I searched for the strain along [0001] under uniaxial stress that gives LuYO3 (P6_3/mmc) a mean nearest-neighbour distance of 2.164 Å, accepting a deviation of 0.001 Å. All runs used PBEsol with VASP 6.6.1. No settings other than -3.6, -2.4, -1.2 and 0 % can be used for the runs.

At -3.6 %, the calculation gives 2.160 Å. Because stretching a crystal usually moves its atoms apart, and the current value is too low, the appropriate next step is -1.2 %. The run there gives 2.168 Å.

Linearly, the target would be reached at about -2.4 %. The nearest setting available is -2.4 %, and it yields 2.164 Å. This meets the target within the tolerance. The search is complete after three runs.